Task: determine the biaxial strain in the (10-10) plane for which the volume per atom of NaFeN (P6_3mc) equals 12.274 Å³ to within 0.020 Å³, using PBEsol calculations in SIESTA. Calculations can only be run at the following settings: -1, -0.5, 0, +0.5 and +1 %.

We start at -0.5 % and obtain 12.359 Å³.
The value so far is too high. Since stretching a crystal usually gives it more volume, the next setting to try is -1 %, which gives 12.276 Å³.
Result: -1 % gives 12.276 Å³, which meets the target. Two runs were needed in all.